## Films with (001) faces that contain oxygen screened for electron affinity

The question is which of 12 films with (001) faces that contain oxygen has an electron affinity of 3.3 eV, within 0.1 eV. I calculated the electron affinity for one candidate at a time, with LDA in CP2K. I took structures that had already been relaxed with PBE. From earlier calculations we have the band gap for each candidate:

```json
[
  {"candidate": "MgZnO2(001)", "crystal structure": "I4_1/amd", "film": "6.5 Å", "band gap (eV)": 1.119},
  {"candidate": "PbSeO3(001)", "crystal structure": "P2_1/m", "film": "12.8 Å", "band gap (eV)": 3.107},
  {"candidate": "MgSiO3(001)", "crystal structure": "C2/m", "film": "22.2 Å", "band gap (eV)": 2.429},
  {"candidate": "ScGaO3(001)", "crystal structure": "C2/m", "film": "5.9 Å", "band gap (eV)": 2.450},
  {"candidate": "TiO2(001)", "crystal structure": "Pnma", "film": "13.6 Å", "band gap (eV)": 2.303},
  {"candidate": "ScAlO3(001)", "crystal structure": "C2/m", "film": "6.4 Å", "band gap (eV)": 3.741},
  {"candidate": "KIO4(001)", "crystal structure": "I4_1/a", "film": "9.7 Å", "band gap (eV)": 2.634},
  {"candidate": "Na2SO4(001)", "crystal structure": "Fddd", "film": "15.6 Å", "band gap (eV)": 4.438},
  {"candidate": "MgTiO3(001)", "crystal structure": "C2/m", "film": "11.8 Å", "band gap (eV)": 2.280},
  {"candidate": "GaInO3(001)", "crystal structure": "C2/m", "film": "17.9 Å", "band gap (eV)": 0.353},
  {"candidate": "La2SO6(001)", "crystal structure": "C2/c", "film": "4.0 Å", "band gap (eV)": 4.257},
  {"candidate": "NaVO3(001)", "crystal structure": "C2/c", "film": "5.6 Å", "band gap (eV)": 3.050}
]
```

Earlier results tell us something about films with (001) faces that contain oxygen. When the band gap is larger, the electron affinity is mostly smaller. I relied on that.

I started with KIO4(001), which gives 5.3 eV.

The value is too high. Next came La2SO6(001), with a larger band gap of 4.257 eV. That gives 1.4 eV.

Joining the last two results with a straight line, the target falls at a band gap of about 3.466 eV. Of the remaining crystals, ScAlO3(001) is closest, at 3.741 eV. It gives 2.9 eV.

That is too low. So the next candidate has a smaller band gap: PbSeO3(001), at 3.107 eV. It gives 3.0 eV.

The result is below the target. I moved to a crystal with a smaller band gap, NaVO3(001) with 3.050 eV. It comes out at 4.4 eV.

I stopped the search after five runs without a match. We were aiming for 3.3 eV. The results and the search rule put the wanted band gap between 3.050 eV and 3.107 eV. No candidate left untried has a band gap in that window. The closest was PbSeO3(001), with 3.0 eV.